The aim here is to find the biaxial strain in the (001) plane that gives NaFeSn2O6 (C2/c) a strain normal to the plane of 0.8 %, within 0.2 %. I ran the calculations with MACE-MPA-0 in MACE 0.3.16. The settings are limited to -1.6, -0.8, +0.8 and +1.6 %, so any run has to use one of them.

The search began at −1.6 %, with a result of 1.8 %.

At this point the result was too high. It is known that a crystal that is stretched in a plane usually gets thinner across it, and that told me which side to search on. The next setting was −0.8 %, with a result of 0.9 %.

Since this lies within the tolerance, no further runs were needed. The search took two runs in total.